The question is which of 12 films with (110) faces that contain sulfur has an ionisation energy of 6.40 eV, within 0.05 eV. The ionisation energy is calculated one candidate at a time with PBE in VASP 6.6.1.

Earlier calculations provide one band gap per candidate. The table lists these values.

```
candidate        crystal structure                    film  band gap (eV)
ZnS(110)               zinc blende                   5.8 Å           2.43
HfReTe2S2(110)                Imm2                   5.3 Å           0.43
LiPS3(110)                    C2/m                  11.3 Å           2.08
Zn3Se2S(110)                     –  12 Å, S at the surface           1.60
LiGaS2(110)                  I-42d                   6.0 Å           2.69
Y2Si2SO6(110)                    –  11 Å, S at the surface           4.21
CuInS2(110)                  I-42d                   7.9 Å           0.69
CdBiS2Br(110)                 C2/m                   7.8 Å           2.00
Pb5Se3S2(110)                 C2/m                   4.1 Å           0.76
Ga2Ag2TeS3(110)                  –  8 Å, Te at the surface           1.67
CdS(110)               zinc blende                  16.8 Å           1.37
AgGaS2(110)                      –   8 Å, S at the surface           1.65
```

The choice of candidates follows a trend seen in earlier results for films with (110) faces that contain sulfur. In these, a larger band gap usually comes with a higher ionisation energy.

1. We start with CdS(110). The calculation gives 6.00 eV.
2. The target is higher than this result. A candidate with a larger band gap is therefore chosen. LiPS3(110), at 2.08 eV, gives 6.43 eV.

This crystal fulfils the target of 6.40 eV. The search is complete.